Aim: find the strain along [010] under uniaxial stress at which GeSnO4 (Cmmm) has a minimum direct gap of 1.84 eV, within 0.01 eV, using r2SCAN in VASP. Calculations can be done at -1.2, 0, +1.2 and +2.4 % and at no other settings.

The search starts at 0 %, which gives 1.77 eV.

The result is too low. To find the direction, a second run is made at +1.2 %, which gives 1.70 eV.

Drawing a straight line through the last two results puts the target near -1.2 %. The closest available setting is -1.2 %, which gives 1.83 eV.

The target, 1.84 eV, is reached within tolerance, so the search ends here after three runs.